Screening crystals that contain tin for a prescribed mean nearest-neighbour distance

Which of 15 crystals that contain tin has a mean nearest-neighbour distance of 1.9192 Å, within 0.0400 Å? Candidates are calculated one at a time with r2SCAN in VASP. The mean atomic mass is available for all candidates and appears in the following table.

| candidate | mean atomic mass (u) |
|---|---|
| Si5GeSn2C2 (Cm) | 47.45 |
| Ti2SnO6 (C222) | 34.49 |
| TaAlSn2O6 (Fm-3m) | 54.13 |
| SiSn3O8 (Cmmm) | 42.68 |
| Au3Pd3Sn2 (Pmm2) | 143.45 |
| CuSnO2 (P2_1/m) | 53.56 |
| Cs2GeSnBr2Cl4 (I4/mmm) | 75.88 |
| Sn3PbS4 (R-3m) | 86.45 |
| ZnSnP2 (P-4m2) | 61.51 |
| AgAu2Sn (P-6m2) | 155.13 |
| Ba4Hf2TiSnO12 (I4/mmm) | 63.24 |
| Zn3Pt3Sn2 (Pmm2) | 127.35 |
| Cu3Au2Sn (C2) | 117.21 |
| SiGeSnPb2C3 (Pmm2) | 83.73 |
| HgSnTeS (Pmm2) | 119.74 |

Earlier results are available for crystals that contain tin. They show that the mean nearest-neighbour distance mostly rises with the mean atomic mass, so a higher mean atomic mass points to a larger mean nearest-neighbour distance. This guides the selection.

1. For Ba4Hf2TiSnO12, the first candidate, the mean nearest-neighbour distance is 2.1997 Å.
2. Since the value is too high, Ti2SnO6 is taken next for its lower mean atomic mass of 34.49 u. The result is 1.8217 Å.
3. The last two results, joined by a straight line, point to a mean atomic mass of about 41.91 u. SiSn3O8 is nearest among those left (42.68 u) and gives 1.9063 Å.

This crystal meets the target within the tolerance. The search is complete.